To find an electron affinity of 4.813 eV, within 0.100 eV, among 11 films with (001) faces, we evaluate the candidates one at a time with r2SCAN in GPAW 26.7.0. The table below collects the band gap of every candidate, taken from earlier calculations.

| candidate | crystal structure | film | band gap (eV) |
|---|---|---|---|
| ScNbO4(001) | P2/c | 7.6 Å | 3.189 |
| MgTiO3(001) | C2/m | 12.7 Å | 3.373 |
| CdO(001) | rock salt | 14.1 Å | 0.182 |
| InI(001) | Cmcm | 7.0 Å | 2.191 |
| SrS(001) | rock salt | 12.0 Å | 3.000 |
| SnS2(001) | Fd-3m | 7.8 Å | 1.351 |
| PbF2(001) | Pnma | 15.3 Å | 4.830 |
| TaAlO4(001) | P2/c | 4.9 Å | 3.186 |
| BaMoS4(001) | I4_1/a | 4.1 Å | 1.947 |
| PbTe(001) | rock salt | 12.9 Å | 1.369 |
| SiGeO4(001) | P2_1/c | 4.7 Å | 5.087 |

Earlier results for films with (001) faces show that those with a larger band gap mostly have a smaller electron affinity, and this guides the choice of the next candidate.

The search starts with BaMoS4(001), whose electron affinity comes out at 4.179 eV.

That is too low, so the next candidate has a smaller band gap: SnS2(001), at 1.351 eV. It gives 4.860 eV.

This meets the target of 4.813 eV, so this crystal is the one sought.